# Tuning the minimum direct gap of HfSnPb2O6 (Pmm2) through the biaxial strain in the (001) plane

The goal is to find the biaxial strain in the (001) plane at which the minimum direct gap of HfSnPb2O6 (Pmm2) comes to 3.66 eV, give or take 0.02 eV. The tool for this is HSE06@PBE, run in GPAW. These calculations start from structures relaxed with PBEsol. Runs were possible at a fixed set of values, namely 0, +1.2, +2.4 and +3.6 %.

A first run at 0 % returns 3.75 eV. The first result, from an end of the range, was too high. All remaining settings lie on one side of it. The next choice is +1.2 %. That run returns 3.67 eV. That is within the tolerance, so the search ends here.